We determine the biaxial strain in the (001) plane at which the mean nearest-neighbour distance of ZrTiWSi6 (P2) reaches 2.5657 Å within 0.0030 Å, using PET-OMAD-S calculations in UPET 0.3.1. The accessible settings are limited to -1.5, -0.75, 0, +0.75 and +1.5 %.

A first calculation at 0 % returns 2.5513 Å. At this stage the result is too low. It is known that stretching a crystal usually moves its atoms apart. The search therefore moves to +1.5 %, which yields 2.5792 Å.

From a straight line through the two latest results, the target lies near +0.77 %. We use +0.75 %, the closest setting, and obtain 2.5653 Å. This value is within the tolerance, and the search stops here after three runs.

The complete sequence of calculations is summarized in the following table, in order of execution.

| strain (%) | mean nearest-neighbour distance (Å) |
|---|---|
| 0 | 2.5513 |
| 1.5 | 2.5792 |
| 0.75 | 2.5653 |